The share of La replaced by Y at which La3TaO7 (Cmcm) reaches a set volume per atom

The volume per atom of La3TaO7 (Cmcm) depends on the share of La replaced by Y. The aim is a value of 13.374 Å³, within 0.090 Å³. The runs use PBEsol in VASP. Calculations are available only at 0, 16.7, 66.7, 83.3 and 100 %.

The search starts at 0 %. The result is 14.666 Å³.

A value that is too high came from the first run. That run used a setting at the end of the range. The remaining candidates all lie on one side. 66.7 % comes next. The result is 13.425 Å³. This is within the tolerance. The search ends here.